Calculations with PBE in GPAW serve to find the thickness of a film with (111) faces that brings the band gap of K2PdCl6 (Fm-3m) to 1.253 eV, to within 0.010 eV. Calculations are available only at 5.7, 11.5, 17.2 and 23 Å, so the answer must be chosen from these settings.

The first run, at 5.7 Å, gives 1.478 eV. The opening run, at the outermost setting, returned a value that is too high. The remaining candidates all lie on one side of it, so 11.5 Å follows, with a result of 1.314 eV. The change was in the right direction yet fell short, and 17.2 Å is tried next, with 1.248 eV as the result. This meets the target of 1.253 eV within the tolerance, and no further runs are needed.